Crystals that contain antimony screened for a target Young's modulus

The question addressed here is which of 12 crystals that contain antimony reaches a Young's modulus of 57.7 GPa, with a tolerance of 5.0 GPa. It is answered by calculating the Young's modulus with PET-OMAD-S in UPET, candidate by candidate.

The following table lists the volume per atom of the candidates, taken from previous calculations.

```json
[
  {"candidate": "In4Sb2AsP", "structure": "R3m", "volume per atom (Å³)": 30.6},
  {"candidate": "InBSbP", "structure": "R3m", "volume per atom (Å³)": 21.4},
  {"candidate": "In4SbAsP2", "structure": "P-42m", "volume per atom (Å³)": 28.2},
  {"candidate": "Al2Ga3SbAs4", "structure": "Imm2", "volume per atom (Å³)": 23.9},
  {"candidate": "K2Ca2SbAs", "structure": "P4mm", "volume per atom (Å³)": 35.1},
  {"candidate": "LuPtSb", "structure": "half-Heusler", "volume per atom (Å³)": 22.5},
  {"candidate": "NaLi5Sb2", "structure": "P3m1", "volume per atom (Å³)": 20.8},
  {"candidate": "GaIn4Sb2P3", "structure": "Cm", "volume per atom (Å³)": 27.5},
  {"candidate": "TaSb2", "structure": "C2/m", "volume per atom (Å³)": 22.1},
  {"candidate": "Ta3Sb", "structure": "Pm-3n", "volume per atom (Å³)": 18.0},
  {"candidate": "AlB2SbAsP", "structure": "Cm", "volume per atom (Å³)": 17.3},
  {"candidate": "Ga3B3Sb4As2", "structure": "Cm", "volume per atom (Å³)": 20.9}
]
```

Previous results for crystals that contain antimony suggest that the Young's modulus is mostly lower when the volume per atom is larger, and the candidates are chosen accordingly. The first candidate is LuPtSb, whose Young's modulus comes out as 125.8 GPa. Too high, so In4SbAsP2 is tried next, with a larger volume per atom of 28.2 Å³. Its result is 66.3 GPa. That is too high, so the next candidate has a larger volume per atom: In4Sb2AsP, at 30.6 Å³. It gives 54.8 GPa. The deviation from the target is within the tolerance, which identifies this crystal as the one sought.